## A target volume per atom among crystals of space group Cmmm that contain oxygen

Our search covers 11 crystals of space group Cmmm that contain oxygen. The target is a volume per atom of 9.959 Å³ with a tolerance of 0.200 Å³. Each step is one calculation with rigid-ion Morse in LAMMPS 22 Jul 2025. We start from what is known. The following table lists the mean atomic mass of each candidate.

```
candidate   mean atomic mass (u)
ZrSiGe2O8                     33
TiSn3O8                       44
TiSi3O8                       22
Ti2Sn3O10                     41
TiGe3O8                       33
GeSn3O8                       46
Ba2SrTi3O9                    43
Sr3ZrSn2O9                    49
SiSn3O8                       43
Zr2Sn3O10                     47
Ba3ZrSn2O9                    59
```

In earlier results for crystals of space group Cmmm that contain oxygen, crystals with a higher mean atomic mass mostly show a larger volume per atom. The choice of candidate follows this trend. The first candidate is Ba2SrTi3O9, which gives 12.575 Å³. Too high. To bring the value down, we move to a lower mean atomic mass. The next candidate is ZrSiGe2O8 with 33 u, and it gives 9.971 Å³. ZrSiGe2O8 gives 9.971 Å³, and the target is met. In all, two runs were needed.